Choosing the shear strain between [001] and [110] that gives MgO (rock salt) a wanted minimum direct gap

At which shear strain between [001] and [110] does the minimum direct gap of MgO (rock salt) come to 12.486 eV, within 0.010 eV? This is answered with calculations in VASP 6.6.1, using revM11. The structures used here were not relaxed with the same method. Their relaxation had been done with HSE06. We can run calculations at the following settings only: 0, +1.8, +3.6 and +5.4 %.

We begin with a run at 0 %. This gives 12.718 eV.

With the starting setting at the edge of what is available and its result above the target, the search can only proceed in one direction. It moves to +3.6 %, where the calculation returns 12.573 eV.

The last two runs define a straight line. That line meets the target at about +5.8 %. The next run is at the nearest available setting, +5.4 %, and gives 12.489 eV.

This is within the tolerance of the target. The search stops here.